Tuning Al (fcc) to a chosen product of resistivity and mean free path by varying the pressure

We want to find the pressure that brings the product of resistivity and mean free path of Al (fcc) to 5.462 ×10⁻¹⁶ Ω m², give or take 0.005 ×10⁻¹⁶ Ω m², using r2SCAN in VASP 6.6.1. Runs can be done at 0, 4, 8 and 16 GPa, but not at any setting in between or beyond.

We start at 0 GPa and get 5.377 ×10⁻¹⁶ Ω m². The value from the first run, taken at one end of the settings, is too low. Settings on one side are all that is left to try. Next comes 8 GPa, giving 5.461 ×10⁻¹⁶ Ω m². That meets the target of 5.462 ×10⁻¹⁶ Ω m². The search is complete after two runs.